Our task is to find the strain along [001] under uniaxial stress that brings the volume per atom of Si2GeO6 (C2) to 13.50 Å³, within 0.01 Å³. Each trial is a calculation with rigid-ion Morse, run in LAMMPS 22 Jul 2025. The available settings are limited to -2.4, -1.6, -0.8 and 0 %. Other settings cannot be computed.

We start at 0 %. The result is 13.74 Å³. Here the result is too high. Since stretching a crystal usually gives it more volume, we can tell where to look rather than guess. The next run uses -0.8 %, and it yields 13.66 Å³.

Drawing a straight line through the last two results, we expect the target near -2.40 %. We run at -2.4 %, the closest setting available, and obtain 13.50 Å³. The result lies within the tolerance, so no further runs are needed.